The aim was an electron affinity of 6.013 eV for CrSBr (single layer), to within 0.010 eV, by adjusting the strain along the line at right angles to a shortest lattice vector under uniaxial stress. The calculations used PBEsol+U in Quantum ESPRESSO 7.5. These values refer to structures relaxed beforehand with r2SCAN. The available settings are limited to -2.4, -1.2, 0, +1.2 and +2.4 %, so the answer has to be taken from among these.

At +2.4 %, the calculation gives 6.072 eV.

An extreme setting was used first, and the value it produced is too high. The remaining options are all on one side, so the next run is at 0 %, with the result 5.945 eV.

Linearly, the target would be reached at about +1.3 %. The nearest setting available is +1.2 %, and it yields 6.007 eV.

This agrees with 6.013 eV within the tolerance, so no further runs are needed.